To find the biaxial strain in the (0001) plane at which ZrHf4C5 (R-3m) has an in-plane stress of 4.727 GPa (within 1.000 GPa), I did a series of PBE runs with VASP. The set-up only allows runs at -2, -1, +1 and +2 %, so I can't check any intermediate values.

I started at −2 %, which gave −11.139 GPa.

So far the value had come out too low. As more stretching needs more tensile stress, the sensible next step was +1 %, and that run gave 5.032 GPa.

That falls within the tolerance, so no further runs were needed.

Interpolating between the runs, exactly 4.727 GPa would be reached at about +0.94 %.